Locating a crystal with a given bulk modulus among crystals that contain oxygen

A bulk modulus of 99.45 GPa is wanted, within 6.00 GPa. The candidates are 10 crystals that contain oxygen. Each is calculated in turn, with PBEsol in GPAW 26.7.0.

Values of formation energy from earlier calculations are available for all candidates. They are shown here.

| candidate | formation energy (eV/atom) |
|---|---|
| BaHf2PbO6 (Pmm2) | -2.978 |
| GeO2 (P4_12_12) | -1.621 |
| AlNO4 (P2_1) | -1.062 |
| Mg3ZnS2O2 (Cmmm) | -1.515 |
| SrCaTi2O6 (Fm-3m) | -3.197 |
| ZnIn4CdO8 (F-43m) | -1.531 |
| Ba2WMoO6 (Fm-3m) | -2.491 |
| TaAgO3 (cubic perovskite) | -1.963 |
| BaNbO3 (cubic perovskite) | -2.955 |
| SiCO4 (I4_1md) | -1.824 |

Earlier results for crystals that contain oxygen show that those with a higher formation energy mostly have a lower bulk modulus. This is used to guide the choice.

The search begins with BaNbO3. It gives 186.41 GPa. The result is too high. A higher formation energy is therefore sought. TaAgO3 is chosen (-1.963 eV/atom), and it gives 220.95 GPa. Against the rule of thumb, TaAgO3 led away from the target. Clearly, the formation energy does not decide everything. Further candidates are tried. Since the value lies above the target, I choose a crystal with a higher formation energy. This is AlNO4 (-1.062 eV/atom), which gives 47.48 GPa. By a linear estimate, a formation energy of about -1.332 eV/atom is needed. The closest remaining candidate is Mg3ZnS2O2 (-1.515 eV/atom). The result is 96.65 GPa. The target of 99.45 GPa is met by this crystal. The search stops here.